### Finding a target effective electron mass among crystals that contain zirconium

Among 16 crystals that contain zirconium, we look for an effective electron mass of 0.854 mₑ, within 0.050 mₑ. Calculations with PBE in VASP test the candidates one after another. The geometry was not relaxed here. That step used PBEsol beforehand.

Earlier calculations give the band gap of each candidate. The table lists them.

```
candidate           band gap (eV)
ZrPbSeO2 (P4/mmm)           0.983
ZrSiC2 (Cm)                 0.464
SrZrAl2O6 (R32)             3.609
ZrSnPb2O6 (I4mm)            2.399
ZrHf3O8 (Amm2)              4.392
Ba2ZrPbO6 (Fm-3m)           2.397
Zr2HfSnSe8 (I-4)            0.419
ZrSnPb2O6 (P4/mmm)          2.444
Sr2ZrPbO6 (Pmm2)            1.067
Zr2Pb3S7 (I4/mmm)           0.371
ZrGeO4 (R-3m)               1.774
La4Zr2HfO12 (R-3)           4.139
Sr2ZrHfO6 (Amm2)            3.681
Ca2ZrSnO6 (P4/mmm)          2.939
ZrSn2PbO6 (Fm-3m)           1.818
ZrHfGe2O8 (I-4)             4.108
```

Among crystals that contain zirconium, a larger band gap mostly goes with a larger effective electron mass. Earlier results show this. We use it to pick the next candidate.

The first candidate is Zr2Pb3S7. Its effective electron mass comes out at 0.289 mₑ. That is too low. So a crystal with a larger band gap comes next: ZrSn2PbO6, whose band gap is 1.818 eV. It gives 0.262 mₑ. For ZrSn2PbO6, the value went the wrong way. So band gap alone does not decide the result. We continue. With the result too low, Sr2ZrHfO6 follows, having a larger band gap of 3.681 eV. It gives 0.706 mₑ. Linear estimate: band gap near 4.302 eV. Of the remaining crystals, ZrHf3O8 is closest (4.392 eV). The calculation gives 0.866 mₑ. The result matches 0.854 mₑ within the tolerance. The search among the crystals stops here.